We want to find the pressure that brings the mean nearest-neighbour distance of Si4Ge2SnC3 (R3m) to 1.992 Å, give or take 0.001 Å, using PET-MAD-S 1.6 in UPET 0.3.1. Runs can be done at 0, 2, 4, 6 and 8 GPa, but not at any setting in between or beyond.

The first run, at 0 GPa, gives 2.019 Å. So far the value is too high. Since pressure usually brings the atoms closer together, the next setting to try is 2 GPa, which gives 2.012 Å. A straight line through the last two runs reaches the target at about 7.7 GPa. The nearest available setting is 8 GPa, which gives 1.992 Å. That meets the target of 1.992 Å. The search is complete after three runs.

The table below lists every run described above, in the order in which they were made.

| pressure (GPa) | mean nearest-neighbour distance (Å) |
|---|---|
| 0 | 2.019 |
| 2 | 2.012 |
| 8 | 1.992 |